Calculations with rev-vdW-DF2, carried out in CP2K 2026.2, are used to find the pressure that brings the lattice parameter c of Si3Ge2SnC2 (Pm) to 8.1168 Å, within 0.0200 Å. Calculations are available only at the following settings: 0, 5, 10, 15 and 20 GPa.

Starting at 20 GPa yields 7.8735 Å.
The value so far is too low. Since pressure usually shortens the lattice parameters, the next setting is 10 GPa, on the side this points to. It gives 8.0062 Å.
The last two runs, joined by a straight line, point to roughly 1.7 GPa. 0 GPa is the closest setting available and yields 8.2484 Å.
On a straight line through the previous two results the target falls at about 5.4 GPa. Running at 5 GPa, the nearest setting, gives 8.1031 Å.
With that, the result lies within the tolerance, and the search stops after four runs.

For reference, the runs appear here in the order in which they were made.

\begin{tabular}{lr}
\hline
pressure (GPa) & c (Å) \\
\hline
20 & 7.8735 \\
10 & 8.0062 \\
0 & 8.2484 \\
5 & 8.1031 \\
\hline
\end{tabular}